**Crystals that contain gold screened for phonon-limited resistivity at 300 K**

The question is which of 10 crystals that contain gold has a phonon-limited resistivity at 300 K of 11 μΩ cm, within 1 μΩ cm. I calculated the phonon-limited resistivity at 300 K for one candidate at a time, with PBEsol in the unnamed plane-wave code. I looked up the Drude plasma energy for each candidate in earlier calculations. The table below lists them.

| candidate | structure | Drude plasma energy (eV) |
|---|---|---|
| AgAuSn2 | P-3m1 | 7.22 |
| Ag2AuPd | P-6m2 | 7.18 |
| CdAg2Au | P-3m1 | 7.84 |
| NaAu2 | P6/mmm | 7.30 |
| InAgAu2 | I-4m2 | 7.52 |
| InAg2Au | P-6m2 | 7.11 |
| AgAu3 | P-3m1 | 8.42 |
| ZrAu2 | I4/mmm | 2.44 |
| AgAu | P3m1 | 8.44 |
| InNi2Au | P4/mmm | 3.53 |

I went by a trend seen in earlier results for crystals that contain gold. Those with a higher Drude plasma energy mostly have a lower phonon-limited resistivity at 300 K.

I started with ZrAu2, which gives 58 μΩ cm. Too high, so I picked AgAu3, whose Drude plasma energy is higher at 8.42 eV. Its result is 3 μΩ cm. A straight line through the last two points suggests a Drude plasma energy of about 7.55 eV. So I took InAgAu2, at 7.52 eV, the closest remaining match. That gives 8 μΩ cm. A straight line through the last two results puts the target at a Drude plasma energy of about 6.98 eV. InAg2Au comes nearest among those left, at 7.11 eV. It gives 7 μΩ cm. With InAg2Au, the rule of thumb failed. Other factors besides Drude plasma energy matter here. We are below the target. We therefore move to a lower Drude plasma energy. The candidate InNi2Au has 3.53 eV and gives 11 μΩ cm. That matches the target of 11 μΩ cm. The search ends with this crystal, after five runs.